Which of 10 crystals of space group P4_2/mnm has a band gap of 1.580 eV, within 0.200 eV? Candidates are calculated one at a time with LDA in GPAW. For the structures, a prior PBEsol relaxation was used. Below, each candidate with its mean atomic mass, which is known beforehand.

| candidate | mean atomic mass (u) |
|---|---|
| LuNi4P2 | 67 |
| Li2TiF6 | 20 |
| GeO2 | 35 |
| SiO2 | 20 |
| TiO2 | 27 |
| BeO | 13 |
| HfO2 | 70 |
| Ga3Co | 67 |
| LuPt4P2 | 145 |
| TaO2 | 71 |

Guiding the choice: in earlier results for crystals of space group P4_2/mnm, those with a higher mean atomic mass mostly had a smaller band gap.

First candidate: TaO2, with a band gap of 0.000 eV. Since this falls short, a candidate with a lower mean atomic mass is chosen: GeO2 (35 u), which returns 1.470 eV. This is the crystal we were looking for, so the search stops here.